Finding the strain along [0001] under uniaxial stress that gives ZnBeS2 (R3m) the wanted c-axis lattice thermal conductivity at 300 K

At which strain along [0001] under uniaxial stress does the c-axis lattice thermal conductivity at 300 K of ZnBeS2 (R3m) reach 24.5 W/(m K), within 0.1 W/(m K)? I ran PET-MAD-S 1.6 calculations in UPET 0.3.1 to find out. For this check, the available settings are 0, +0.5, +1 and +1.5 %, so the answer has to come from one of those.

Starting at 0 % gives 25.0 W/(m K). First run: an extreme setting, and the value is too high. There is nothing further out in that direction, so the search moves the other way. +0.5 % gives 24.5 W/(m K). Good enough. The search ends here, after two runs in total.